Which of the 9 crystals of space group Cmmm reaches a volume per atom of 13.6 Å³, within 0.3 Å³? To answer this, PET-OMAD-S calculations in UPET 0.3.1 are run for one candidate at a time.

Known in advance, the mean atomic mass of the candidates is shown below.

| candidate | mean atomic mass (u) |
|---|---|
| AlWSe4 | 87.8 |
| Li3BiSe4 | 68.2 |
| Al6CuRu5 | 60.9 |
| CrWO6 | 41.5 |
| TiMo3 | 83.9 |
| HfV3 | 82.8 |
| MgGa2As2 | 62.7 |
| W2TeO9 | 53.3 |
| Sr3ZrSn2O9 | 49.0 |

The choice draws on earlier results for crystals of space group Cmmm: those with a higher mean atomic mass mostly show a larger volume per atom.

First in line is TiMo3, whose volume per atom is 15.3 Å³. This is too high, so a crystal with a lower mean atomic mass is next: HfV3, with 82.8 u. It gives 14.9 Å³. Since the result is above the target, the next candidate has a lower mean atomic mass. The choice is Li3BiSe4 (68.2 u), which gives 20.3 Å³. The result for Li3BiSe4 moved away from the target, against the rule of thumb, so the mean atomic mass is not all that counts. The search continues. With the result too high, CrWO6 is chosen for its lower mean atomic mass of 41.5 u. It yields 13.7 Å³. That value lies close enough to 13.6 Å³, and this crystal ends the search after four runs.